**Finding the pressure that gives SrZrO3 (cubic perovskite) a chosen mean nearest-neighbour distance**

Which pressure gives SrZrO3 (cubic perovskite) a mean nearest-neighbour distance of 2.2300 Å? We accept any result within 0.0010 Å. To find out, we run PET-MAD-S 1.6 calculations in UPET 0.3.1. Keep in mind that only a few settings are available. They are 0, 1.5, 3 and 6 GPa.

First we try 6 GPa. We obtain 2.2173 Å. The current value is too low. Here the physics helps, since pressure usually brings the atoms closer together. The next setting is therefore 3 GPa. It gives 2.2298 Å. We have hit the target within the tolerance. The search is over.